# A step-by-step screen of films with (010) faces that contain oxygen for a wanted ionisation energy

The task is to pick out, from 12 films with (010) faces that contain oxygen, one that has an ionisation energy of 8.094 eV within 0.090 eV. We calculate the ionisation energy for a single candidate at a time with PBEsol, run in VASP 6.6.1. It is important to know that the atomic positions and cell shapes came from an earlier relaxation with PBE.

Before we start, it helps to look at what earlier calculations tell us. The following table gives the band gap for each candidate.

| candidate | crystal structure | film | band gap (eV) |
|---|---|---|---|
| Mg3Zn4Cd2O9(010) | – | 15 Å, Cd at the surface | 0.8 |
| HfO2(010) | Pca2_1 | 10.1 Å | 3.5 |
| LiPbIO(010) | C2/m | 10.1 Å | 2.6 |
| Li2PdO2(010) | Immm | 7.6 Å | 0.8 |
| NaAlO2(010) | Pna2_1 | 3.5 Å | 2.6 |
| ZnWO4(010) | P2/c | 17.5 Å | 2.8 |
| Si2N2O(010) | Cmc2_1 | 5.5 Å | 2.5 |
| SnSiO4(010) | Cmmm | 9.8 Å | 1.2 |
| ZrHfO4(010) | Pmmn | 5.4 Å | 2.6 |
| SiO2(010) | Pna2_1 | 7.1 Å | 3.5 |
| TaAlO4(010) | Pbcn | 17.1 Å | 3.2 |
| Si2P2O(010) | Cmc2_1 | 12.7 Å | 1.0 |

Earlier results for films with (010) faces that contain oxygen show that those with a larger band gap mostly have a higher ionisation energy as well, and we can use this to guide our choice.

We begin with Li2PdO2(010), whose ionisation energy comes out as 4.156 eV. The result is too low. Following our rule, we turn to SiO2(010), which has a larger band gap of 3.5 eV, and obtain 8.088 eV. That is close enough to 8.094 eV, which makes this crystal the one we wanted. We needed two runs to find it.